This search goes through 10 crystals that contain nickel to find a Young's modulus of 191 GPa within 6 GPa. The calculations use PET-OMat-S in UPET, one candidate at a time.

We list the volume per atom of the candidates in the table below. The values are taken from earlier calculations.

```
candidate    structure  volume per atom (Å³)
Co2NiCu         I4/mmm                11.081
Co6NiIr          P-6m2                11.383
NiPdSn2         P2_1/m                18.560
Y2NiSi3          P-6m2                18.498
CoNi2Pt2          Imm2                12.958
Al6Co2Ni3Cu       Pmm2                12.062
NiIrRuSi6         Imm2                14.764
Ta3NbNi8          P3m1                12.887
InNi4Ge3         Im-3m                13.770
CoNiSi2Ge2         R3m                14.146
```

We rely on a trend found in earlier results for crystals that contain nickel. A larger volume per atom there mostly comes with a lower Young's modulus. This trend informs which candidate to try. Starting with Co6NiIr, the result is 244 GPa. The result is above the target. A larger volume per atom is chosen next: InNi4Ge3, with 13.770 Å³, which gives 38 GPa. Drawing a straight line through the last two results gives a volume per atom near 11.997 Å³. Al6Co2Ni3Cu, with a volume per atom of 12.062 Å³, is the nearest candidate left and yields 193 GPa. This crystal meets the target within the tolerance. The search is complete.